Searching over the pressure for a chosen volume per atom of GeSe (rock salt)

Which pressure brings the volume per atom of GeSe (rock salt) to 22.1 Å³, give or take 0.1 Å³? The calculations below, done with PBEsol in SIESTA, settle it. Settings other than 0, 1.5, 3, 4.5 and 6 GPa could not be run, so only those values are covered.

I began at 0 GPa and got 22.3 Å³. Given that pressure lowers the volume per atom and that the result is too high, 3 GPa is next. That run returned 21.4 Å³. Between 0 GPa and 3 GPa the target is crossed, so 1.5 GPa comes next. That gives 21.8 Å³. The search ends without a match. Results for 0 GPa and 1.5 GPa bracket 22.1 Å³, yet both miss the tolerance. Of the two, 0 GPa is closer (22.3 Å³). A linear estimate puts the target at about 0.6 GPa.

If you want to check the numbers, every run is in the table below, in the order of the steps above.

| pressure (GPa) | volume per atom (Å³) |
|---|---|
| 0 | 22.3 |
| 3 | 21.4 |
| 1.5 | 21.8 |